Tuning the minimum direct gap of ZrTiPb2O6 (Pmm2) by shear strain between [100] and [001]

The question is at which shear strain between [100] and [001] the minimum direct gap of ZrTiPb2O6 (Pmm2) equals 2.512 eV, to within 0.009 eV. It is answered by PBE calculations carried out in VASP. Runs are available only at the following settings: 0, +1.12, +2.25 and +3.38 %.

First run: setting 0 %, result 2.382 eV. The first run used a setting at one end of the available range and gave a value below the target. Only settings on one side remain. The next run uses +1.12 % and gives 2.435 eV.

Assuming a linear dependence between the last two runs gives +2.7 %. The closest setting available, +2.25 %, yields 2.485 eV. The last two results, joined by a straight line, put the target near +2.9 %. The run is made at +3.38 %, the closest available setting, and gives 2.530 eV. Result of the search: no suitable setting. The target value 2.512 eV lies between the results for the neighbouring settings +2.25 % and +3.38 %. Of these, +3.38 % is closer, at 2.530 eV. Interpolating linearly between them places the target near +2.9 %.